This section determines the share of Pb replaced by Sn that gives PbF2 (fluorite) a density of 7.2 g/cm³, within 0.1 g/cm³, from PET-MAD-S 1.6 calculations in UPET 0.3.1. The available settings are limited to 0, 25, 50, 75 and 100 %.

The first run, at 75 %, gives 6.0 g/cm³. The value falls short of the target. To find the direction, we run a second calculation at 25 %, which gives 7.2 g/cm³. The search therefore ends after two runs, since the result falls within the tolerance.